This section searches 12 crystals of space group R3 for a band gap of 4.55 eV within 0.10 eV. Each candidate is calculated in turn with HSE06@PBE in GPAW. We use crystal structures that were relaxed beforehand with PBEsol. The mean atomic mass of each candidate is already known and appears in the following table.

| candidate | mean atomic mass (u) |
|---|---|
| AlGa5Sb6 | 92.2 |
| AlGa5As4P2 | 61.4 |
| Lu2InSbO6 | 68.3 |
| Al3InS6 | 38.8 |
| ZnCd5S6 | 68.3 |
| ZnCd5Se6 | 91.8 |
| Li2BiSbO6 | 44.1 |
| KLiNb2O6 | 32.8 |
| ZnCd5Te6 | 116.1 |
| KNaTaNbO6 | 43.2 |
| Y2Al3GaIn2O12 | 37.5 |
| Al2Ga3InP6 | 47.0 |

For crystals of space group R3, earlier results link a higher mean atomic mass to a mostly smaller band gap, and the search relies on this link.

Our first calculation, for AlGa5Sb6, gives a band gap of 0.69 eV. To bring the result up, we take a crystal with a lower mean atomic mass, namely KLiNb2O6 at 32.8 u. Its result is 4.57 eV. The result matches the target within the tolerance, which identifies this crystal as the one sought.